Choice of pressure for a set lattice parameter c of Ru (hcp)

This entry seeks the pressure at which Ru (hcp) has a lattice parameter c of 4.228 Å. A deviation of 0.003 Å is accepted. The runs use PBEsol in VASP. Runs are available only at the following settings: 0, 4, 8, 12 and 16 GPa.

A first calculation at 12 GPa yields 4.202 Å.
It is known that pressure usually shortens the lattice parameters. The value reached so far is too low. The next run therefore uses 8 GPa. Its result is 4.215 Å.
Drawing a straight line through the last two results gives about 4.0 GPa. The closest setting available is 4 GPa. It yields 4.228 Å.
The target is met at 4 GPa. The value there is 4.228 Å. The search used three runs.